Searching crystals of three elements for a given effective electron mass

Which of 14 crystals of three elements has an effective electron mass of 0.407 mₑ, within 0.020 mₑ? The effective electron mass is calculated with LDA in GPAW with local orbitals, one candidate at a time. All calculations used structures previously relaxed with r2SCAN+D3(BJ).

Earlier calculations give the following values of minimum direct gap for the candidates.

| candidate | minimum direct gap (eV) |
|---|---|
| ZnSn5O6 (Pm) | 1.661 |
| MgSn5O6 (Pm) | 1.832 |
| Ga3InS4 (P3m1) | 1.097 |
| Hf2SnS6 (C2/m) | 1.117 |
| Ga2SeS (Cm) | 1.556 |
| MgSn3O4 (Pmm2) | 1.910 |
| Hf2Se3S (Pm) | 0.551 |
| Ga3InSe4 (P3m1) | 0.464 |
| H2SeO4 (P2_12_12_1) | 3.585 |
| Ga4TeSe3 (P3m1) | 0.411 |
| PtSnS4 (P3m1) | 1.425 |
| SnSeS (P3m1) | 1.208 |
| H2SO4 (P2_12_12_1) | 6.435 |
| Bi6Te7Se2 (C2/m) | 0.423 |

For crystals of three elements, earlier results indicate that a larger minimum direct gap mostly goes with a larger effective electron mass. The search uses this relation.

The calculation for H2SeO4, the first candidate, gives an effective electron mass of 0.609 mₑ. The result is above the target. The next candidate should have a smaller minimum direct gap, and MgSn5O6 (minimum direct gap 1.832 eV) gives 0.432 mₑ. A straight line through the last two results puts the target at a minimum direct gap of about 1.584 eV. Of the remaining candidates, Ga2SeS comes nearest (1.556 eV) and gives 0.295 mₑ. Since the value falls short of the target, we turn to a crystal with a larger minimum direct gap, ZnSn5O6 (1.661 eV). Its result is 0.414 mₑ. With a result this close to 0.407 mₑ, this crystal is the one looked for, and the search is complete.